# Searching crystals of two elements for a wanted density

This search covers 11 crystals of two elements. The target is a density of 4.7 g/cm³, within 0.3 g/cm³. We run r2SCAN in the unnamed code for one candidate at a time. Each candidate has a known mean atomic mass. You find it in the following table.

| candidate | structure | mean atomic mass (u) |
|---|---|---|
| SnO2 | Pa-3 | 50 |
| PtS | NiAs type | 114 |
| CaB2 | P6/mmm | 21 |
| GaS | P6_3/mmc | 51 |
| Tl3O | Cu3Au type | 157 |
| CdO2 | Pn-3m | 48 |
| AlP | zinc blende | 29 |
| TaAs | zinc blende | 128 |
| Al3Cu2 | C2/m | 42 |
| SrCl | rock salt | 62 |
| LiOs | CsCl type | 99 |

Which candidate comes next? For crystals of two elements, earlier results help. A higher mean atomic mass there mostly means a higher density.

We start with SnO2. Its density comes out as 7.5 g/cm³. This is too high. So we pick a crystal with a lower mean atomic mass: CaB2, with 21 u. It gives 2.8 g/cm³. A straight line through the last two results reaches the target at a mean atomic mass of about 33 u. The nearest remaining candidate is AlP, with 29 u. We get 2.3 g/cm³. Against the rule of thumb, AlP moves us away from the target. The mean atomic mass is clearly not all that counts. The search continues. Since the value falls short of the target, the search moves to CdO2, whose mean atomic mass of 48 u is higher. Its result is 4.7 g/cm³. This is the crystal we were looking for.